We require a crystal, from 15 crystals of space group P2, whose effective electron mass is 1.65 mₑ (tolerance 0.10 mₑ). Each candidate is calculated in turn with GPAW at the PBEsol level. Previous calculations provide the band gap for each candidate, as follows.

| candidate | band gap (eV) |
|---|---|
| LaScTa2O8 | 3.89 |
| TaNbIn2O8 | 3.35 |
| GeSn3O8 | 1.25 |
| Hf2TiSi3O12 | 4.36 |
| HfTi2SnO8 | 3.13 |
| HfSn3O8 | 2.25 |
| Lu2TaNbO8 | 3.52 |
| TiSiCO6 | 3.63 |
| Zr3HfO8 | 4.33 |
| MgHfTa2O8 | 3.90 |
| MgTa2SiO8 | 3.30 |
| MgZn2CdSe2S2 | 1.50 |
| LuScTaNbO8 | 3.68 |
| NbVIn2O8 | 2.09 |
| SiGeSnSe6 | 0.32 |

In crystals of space group P2, earlier calculations show the effective electron mass tending to be larger when the band gap is larger. Candidates are chosen with this in mind.

The first calculation, for LuScTaNbO8, yields 2.64 mₑ. Being too high, this points towards a smaller band gap. The candidate HfSn3O8, with a band gap of 2.25 eV, gives 0.27 mₑ. From the last two results, a linear estimate puts the target at a band gap of roughly 3.08 eV. Among those left, HfTi2SnO8 is nearest with 3.13 eV. It yielded 1.22 mₑ. The last two results, joined by a straight line, point to a band gap of about 3.53 eV. Lu2TaNbO8, with 3.52 eV, is the closest remaining candidate and gives 3.96 mₑ. The straight line through the two latest results meets the target at a band gap of about 3.19 eV. Among the remaining crystals MgTa2SiO8, with 3.30 eV, is closest, and its result is 1.66 mₑ. This crystal fits the target, and the search stops here.